## Finding the strain along [001] under uniaxial stress that gives LaB6 (Pm-3m) its target transverse strain

This memo tracks a search: for LaB6 (Pm-3m), what strain along [001] under uniaxial stress brings the transverse strain to 0.035 % within 0.007 %? Each run uses SCAN in VASP 6.6.1. The choice is restricted to the settings we can actually run, which are -1.5, -0.75, +0.75 and +1.5 %.

Our first run is at −1.5 %. It comes out at 0.077 %. So far the result is too high. We know that a crystal that is stretched in one direction usually shrinks across it, so that points to +0.75 % as the next setting. It gives −0.033 %. From the last two runs, a linear estimate lands at about −0.64 %. The closest setting we can use is −0.75 %. Result: 0.036 %. This one is within tolerance. −0.75 % gives 0.036 % against a target of 0.035 %, found in three runs.